The biaxial strain in its plane needed for a chosen minimum direct gap in HfSe2 (single layer)

Target: a minimum direct gap of 2.38 eV for HfSe2 (single layer), with a tolerance of 0.01 eV. We vary the biaxial strain in its plane and calculate each case with HSE06 in VASP 6.6.1. The crystal structures were relaxed beforehand with PBEsol, a different method from the one used here. The available runs are at 0, +1, +2 and +4 % only.

At 0 % the result is 2.24 eV. The first run used a setting at the end of the range. Its result was too low. Only settings on one side remain. The next run uses +2 %. It gives 2.32 eV. Fit a straight line to the last two results and the target lands at roughly +3.5 %. At +4 %, the nearest setting, we get 2.38 eV. That is within the tolerance, so the search stops here.